Calculations with MS2, run in VASP, are used here to find the strain along [001] under uniaxial stress that brings the mean nearest-neighbour distance of NiSi (Pmmn) to 2.2767 Å within 0.0050 Å. Runs are possible at -4.5, -3, -1.5 and 0 %, and at no other settings.

A first calculation is made at 0 %. It returns 2.3148 Å. The result so far is too high, and physics points the way: stretching a crystal usually moves its atoms apart. Moving accordingly to −1.5 % gives 2.2794 Å. This lands close enough to the target of 2.2767 Å, and the search stops there.